The task is to find, among 10 crystals of two elements, a crystal whose band gap is 2.273 eV, with a tolerance of 0.090 eV. Each candidate is calculated in turn using PBEsol+U in the unnamed code. The following table shows the mean nearest-neighbour distance of the candidates, as found in earlier calculations.

\begin{tabular}{lrr}
\hline
candidate & structure & mean nearest-neighbour distance (Å) \\
\hline
SnO2 & rutile & 2.066 \\
SiO2 & P4\_2/mnm & 1.766 \\
VN & rock salt & 2.042 \\
SnO2 & P4\_2/mnm & 2.066 \\
GdPt3 & Cu3Au type & 2.891 \\
GeO2 & P4\_2/mnm & 1.884 \\
TiO2 & P4\_2/mnm & 1.955 \\
TiO2 & rutile & 1.955 \\
MnTe & R-3m & 2.929 \\
PrO2 & fluorite & 2.355 \\
\hline
\end{tabular}

Since earlier results for crystals of two elements show the band gap mostly to be smaller when the mean nearest-neighbour distance is larger, the candidates are chosen with this in mind.

First, SnO2 (rutile) is calculated, giving 0.918 eV. The result is below the target. We therefore move to a smaller mean nearest-neighbour distance and take SiO2 (1.766 Å), which gives 5.355 eV. That is too high, so the next candidate is a crystal with a larger mean nearest-neighbour distance: VN, whose mean nearest-neighbour distance is 2.042 Å. It gives 0.000 eV. As the result lies below the target, the next choice is TiO2 (P4_2/mnm), with a smaller mean nearest-neighbour distance of 1.955 Å. It gives 2.288 eV. That matches the target, 2.273 eV, and the search ends here.